## Search among crystals of space group I4/mmm for a crystal with the wanted maximum zone-centre phonon frequency without LO shift

This search looks for a crystal with a maximum zone-centre phonon frequency without LO shift of 464.1 cm⁻¹, within 20.0 cm⁻¹, among 9 crystals of space group I4/mmm. Each candidate in turn gets a HISS calculation in the unnamed code.

Earlier calculations give the mean nearest-neighbour distance of each candidate, as listed below.

<table>
<tr><th>candidate</th><th>mean nearest-neighbour distance (Å)</th></tr>
<tr><td>Zr3Ag</td><td>3.0425</td></tr>
<tr><td>V2W</td><td>2.6028</td></tr>
<tr><td>Cd2SiO4</td><td>1.9113</td></tr>
<tr><td>Zr3Sn</td><td>3.0698</td></tr>
<tr><td>Ti3C2N</td><td>2.1182</td></tr>
<tr><td>Zr3C2N</td><td>2.3088</td></tr>
<tr><td>Pt3Re</td><td>2.7165</td></tr>
<tr><td>MgZr3</td><td>3.1391</td></tr>
<tr><td>Hf3C2N</td><td>2.2837</td></tr>
</table>

Among crystals of space group I4/mmm, a larger mean nearest-neighbour distance mostly goes with a lower maximum zone-centre phonon frequency without LO shift, according to earlier results. The search uses this to choose among the candidates.

The search begins with Zr3Sn. Its maximum zone-centre phonon frequency without LO shift comes out at 219.1 cm⁻¹.

Too low, so we turn to V2W, whose mean nearest-neighbour distance of 2.6028 Å is smaller. It gives 277.4 cm⁻¹.

To bring the result up toward the target, we choose a smaller mean nearest-neighbour distance: Hf3C2N with 2.2837 Å, giving 665.9 cm⁻¹.

A straight line through the last two results puts the target at a mean nearest-neighbour distance of about 2.4495 Å. Of the remaining candidates, Zr3C2N comes nearest (2.3088 Å) and gives 635.5 cm⁻¹.

This concludes the search with no crystal found. The data collected so far, together with the rule that steers the search, require mean nearest-neighbour distance between 2.3088 Å and 2.6028 Å for a crystal at 464.1 cm⁻¹. None of the remaining candidates meets this condition. The closest case is that of Zr3C2N, at 635.5 cm⁻¹, and the search stops after four runs.